**Which of the films that contain selenium has the wanted ionisation energy**

The aim is to find, among 13 films that contain selenium, one with an ionisation energy of 6.25 eV (tolerance 0.06 eV). Each candidate is calculated in turn with LAK in VASP 6.6.1. The structures had been relaxed with LDA beforehand.

The table lists the band gap for each candidate, from previous calculations.

| candidate | crystal structure | film | band gap (eV) |
|---|---|---|---|
| Zn3Cd2Se2S3(11-20) | R3m | 7.9 Å | 2.71 |
| Zn2TeSe(11-20) | P3m1 | 8.2 Å | 2.68 |
| Ge2Pb5Se7(110) | – | 15 Å, Ge at the surface | 0.16 |
| CdPbTeSe(11-20) | R3m | 8.5 Å | 1.30 |
| Ge3Se2O4(101) | – | 7 Å, Se at the surface | 1.16 |
| CdSe(10-10) | wurtzite | 14.8 Å | 1.77 |
| PbSe(110) | – | 15 Å, Pb at the surface | 0.54 |
| Bi3SbTe5Se(010) | Cm | 4.3 Å | 1.33 |
| BeSe(110) | zinc blende | 5.4 Å | 2.55 |
| Sn2Pb5Se7(110) | – | 15 Å, Sn at the surface | 0.48 |
| Cd2Pb5Se7(110) | – | 15 Å, Cd at the surface | 0.41 |
| Ag2Se(100) | Cmcm | 4.5 Å | 2.09 |
| TlSe(101) | I4/mcm | 10.3 Å | 0.92 |

Previous results for films that contain selenium say that a larger band gap mostly means a higher ionisation energy, at least within this group. The search relies on that.

The first run, for PbSe(110), gives 4.52 eV.

Below target, so the next candidate has a larger band gap: Zn2TeSe(11-20) at 2.68 eV. It gives 5.68 eV.

Too low, so next a crystal with a larger band gap: Zn3Cd2Se2S3(11-20) (2.71 eV), which gives 6.29 eV.

That is close enough to 6.25 eV to be within the tolerance, so this crystal is the one sought.